The question addressed here is at which pressure the lattice parameter c of HgTe (P3_221) reaches 10.4294 Å, within 0.0060 Å. It is answered by rev-vdW-DF2 calculations in CP2K 2026.2. The available runs are restricted to 0, 0.5, 1 and 2 GPa, and no intermediate settings can be computed.

At 0 GPa, the first calculation yields 10.4602 Å. The current value is too high. It is known that pressure usually shortens the lattice parameters. The search therefore moves to 0.5 GPa, which yields 10.4294 Å. The target, 10.4294 Å, is thus reached within the tolerance after two runs.